At which biaxial strain in the (001) plane does the volume per atom of SiC3 (P-4m2) come to 7.658 Å³, within 0.030 Å³? We run PET-OMAD-S calculations in UPET to find out. At present the workflow accepts just the settings -2, -1, 0, +1 and +2 %.

Our first run uses 0 % and returns 7.926 Å³. The current value is too high, and stretching a crystal usually gives it more volume. The next run therefore uses −2 % and returns 7.667 Å³. This is within the tolerance, so the search ends.